### Electron affinity across films that contain zinc

We look for a crystal among 8 films that contain zinc with an electron affinity of 4.97 eV. A deviation of up to 0.02 eV is accepted. Each candidate is calculated separately with SIESTA 5.4.2 at the PBE+D3 level. The table below shows the mean nearest-neighbour distance for each candidate. These values come from earlier calculations.

| candidate | crystal structure | film | mean nearest-neighbour distance (Å) |
|---|---|---|---|
| MgZnSe2(11-20) | R3m | 8.3 Å | 2.48 |
| Zn3Te2Se(10-10) | – | 11 Å, Se at the surface | 2.54 |
| MgZn3CdSe5(11-20) | R3m | 8.2 Å | 2.48 |
| MgZnTe2(11-20) | P3m1 | 8.8 Å | 2.68 |
| ZnHg2Te3(010) | Imm2 | 6.9 Å | 2.73 |
| ZnSnO3(0001) | R-3 | 9.5 Å | 2.01 |
| ZnCdTeSe(11-20) | R3m | 4.3 Å | 2.55 |
| Mg2Zn3Te5(010) | R3m | 4.4 Å | 2.67 |

We pick candidates using earlier results for films that contain zinc. In that group, a larger mean nearest-neighbour distance mostly means a smaller electron affinity. For ZnHg2Te3(010), the first candidate, we get 3.48 eV. The result is below the target. The next candidate should have a smaller mean nearest-neighbour distance. We take ZnSnO3(0001), whose mean nearest-neighbour distance is 2.01 Å, and get 4.98 eV. This crystal matches the target within the tolerance. The search is done.